**Locating a target ionisation energy within a set of films that contain nitrogen**

Among 15 films that contain nitrogen, we searched for one with an ionisation energy of 6.70 eV, within 0.08 eV, calculating one candidate at a time with GPAW at the PBE0@PBE level. The geometries were taken from earlier relaxations performed with PBE. For each candidate, the table below gives the band gap obtained in earlier calculations.

| candidate | crystal structure | film | band gap (eV) |
|---|---|---|---|
| InAlN2(010) | Pmc2_1 | 5.8 Å | 2.8 |
| HfAlN2F(11-20) | P-6m2 | 10.0 Å | 2.3 |
| SiGeN2O(100) | P2_1 | 9.7 Å | 5.0 |
| LaNO4(110) | I4_1/amd | 5.0 Å | 5.6 |
| BN(10-10) | wurtzite | 6.6 Å | 6.2 |
| AlB2N3(100) | I-4m2 | 5.4 Å | 4.4 |
| MgSiN2(11-20) | P3m1 | 9.3 Å | 3.7 |
| AlGaInN3(11-20) | P3m1 | 9.9 Å | 2.6 |
| LiSi2N3(110) | – | 9 Å, Li at the surface | 5.7 |
| GaAlN2(010) | Cm | 4.8 Å | 3.5 |
| Ta3N5(001) | Cmcm | 20.7 Å | 3.1 |
| AlBN2(11-20) | P3m1 | 7.1 Å | 4.0 |
| AlGa5N6(10-10) | P31m | 9.6 Å | 3.9 |
| Ge3N4(0001) | – | 8 Å, N at the surface | 2.6 |
| GaIn2N3(100) | Cmc2_1 | 15.6 Å | 1.8 |

In earlier results for films that contain nitrogen, crystals with a larger band gap mostly had a higher ionisation energy as well, which guides the selection here.

1. For the first candidate, Ta3N5(001), the calculation gives 5.83 eV.
2. Since the result falls short of the target, we moved to a larger band gap and calculated AlB2N3(100) (4.4 eV), obtaining 7.18 eV.
3. A linear estimate from the last two results places the target near a band gap of 3.9 eV. The closest remaining candidate is AlGa5N6(10-10), with 3.9 eV. It gives 7.15 eV.
4. Being too high, this led us to a candidate with a smaller band gap, namely GaAlN2(010) (3.5 eV), for which the calculation gives 6.72 eV.

With this result, the search has found the crystal it was looking for, after four runs.